In this example, the question is at which share of Pb replaced by Sn the volume per atom of PbSe (rock salt) reaches 27.38 Å³, within 0.10 Å³. To answer it, we run calculations with PET-OMAD-S in UPET. You cannot pick any value you like here. Runs are possible at 0, 25, 50, 75 and 100 %, and at no other settings.

The first calculation, at 100 %, gives 26.28 Å³.

With the first run at the end of the range and its value too low, the settings on one side are all that is left. The run with 50 % gives 27.42 Å³.

Since this lies within the tolerance, no further runs are needed.